For Sn5Te3Se2 (R-3m), we search for the strain along [0001] under uniaxial stress that gives a uniaxial stress of -0.869 GPa, within 0.090 GPa, using PET-MAD-S 1.6 as implemented in UPET. We compute this quantity only at -2.4, -1.2, +1.2 and +2.4 %.

A first calculation at +2.4 % gives 0.947 GPa.

Because more stretching needs more tensile stress and the present value is too high, we choose +1.2 % as the next setting. It gives 0.492 GPa.

The straight line through the two most recent points crosses the target at roughly -2.4 %. Running at -2.4 %, as close as the settings allow, gives -0.816 GPa.

The result meets the tolerance, and no further runs are needed.